# CsBSe3 (P2_1/c): setting the volume per atom by means of the share of B replaced by Ga

A search was made for the share of B replaced by Ga at which the volume per atom of CsBSe3 (P2_1/c) equals 33.9 Å³ to within 0.2 Å³, using SevenNet-0 as implemented in SevenNet 0.13.0. Calculations are available only at 0, 25, 50, 75 and 100 %, so the search is confined to these settings.

The value obtained at 75 %, the starting point, is 34.5 Å³.

This is too high, and a single run does not show in which direction to move, so a second calculation is made at 100 %. It gives 35.4 Å³.

Drawing a straight line through the last two points suggests a setting of about 58 %. The calculation at 50 %, the nearest possible value, gives 33.4 Å³.

Between 50 % and 75 %, two adjacent settings among those available, the result passes through the target of 33.9 Å³ without either one falling within the tolerance. Of these, 50 % is closer, at 33.4 Å³, and linear interpolation suggests the target would be met at about 61 %.